Calculations with PBE in ABINIT 10.8.3 are used to find the shear strain between [100] and [001] at which the mean nearest-neighbour distance of Si3Sn (P-4m2) equals 2.4339 Å within 0.0010 Å. Only the settings 0, +1.8, +3.6 and +5.4 % are available for calculation, and no values in between can be run.

Starting at +3.6 %, the result is 2.4404 Å. That is too high, and one run does not show which way to go, so a second run follows at +1.8 %. It gives 2.4474 Å. Drawing a straight line through the last two results puts the target near +5.3 %. The run at +5.4 %, the nearest setting, gives 2.4337 Å. This is within the tolerance. The search is complete after three runs.